Selection from sheets that contain indium by ionisation energy

Here the question is which of 16 sheets that contain indium reaches an ionisation energy of 5.351 eV within 0.100 eV, answered by calculating one candidate at a time with PBE+D3(BJ) in Quantum ESPRESSO.

From earlier calculations, the band gap is already known for every candidate. These values are collected below.

```
candidate                           form  band gap (eV)
MgIn2Se4                    single layer            0.8
InSb2S4Cl                       2 layers            1.6
InS                turned 180°, S over S            1.5
In3Se2S                     single layer            1.7
InCuTe2                     single layer            0.8
InTe       turned 180°, Te over a hollow            0.9
InCuP2Se6                       2 layers            0.8
InBrO                       single layer            2.4
GaInSeS    turned 180°, Se over a hollow            1.1
InBiSe3                     single layer            0.6
InSe          parallel, Se over a hollow            1.0
InAgCl4                     single layer            2.0
In8Se5S3                    single layer            1.7
In2S3                           3 layers            0.7
In2Cd2O5                    single layer            0.9
InClO                           2 layers            2.5
```

For sheets that contain indium, earlier results indicate that the ionisation energy is mostly higher where the band gap is larger. This relation was used to choose candidates.

1. The first candidate is InSe, with a calculated ionisation energy of 5.631 eV.
2. Too high. A crystal with a smaller band gap is chosen, MgIn2Se4 (0.8 eV), and gives 5.311 eV.

This crystal is therefore the one sought, and the search ends here.